This search finds the strain along the line at right angles to a shortest lattice vector under uniaxial stress that gives MoTe2 (single layer) a minimum direct gap of 1.16 eV, within 0.01 eV. Each run is an LDA calculation in CP2K. Only the settings -1.6, -0.8, 0, +0.8 and +1.6 % can be computed.

Starting at +1.6 %, the value is 1.11 eV. Starting from an end of the range gave a value that was too low. All remaining settings lie on one side, and +0.8 % is next. The result is 1.14 eV. Drawing a straight line through the last two points puts the target near +0.27 %. At 0 %, the nearest available setting, the value is 1.16 eV. The result lies close enough to 1.16 eV, within the tolerance, and the search is complete.